At what biaxial strain in the (001) plane does the volume per atom of Si11Sn (C222) come to 15.88 Å³? A result within 0.03 Å³ is accepted, and each run is made with PBEsol in GPAW 26.7.0. The settings at which a calculation may be performed are restricted to -1.6, -0.8, 0, +0.8 and +1.6 %.

A first run is made at 0 %, and a value of 16.07 Å³ is obtained. It is known that stretching a crystal usually gives it more volume. With the current value too high, the setting is therefore moved to -1.6 %, and 15.74 Å³ is obtained. A straight-line estimate from the last two runs gives approximately -0.92 %. The nearest possible setting, -0.8 %, is taken, and a value of 15.89 Å³ results. This value is accepted, as it lies within the tolerance of the target.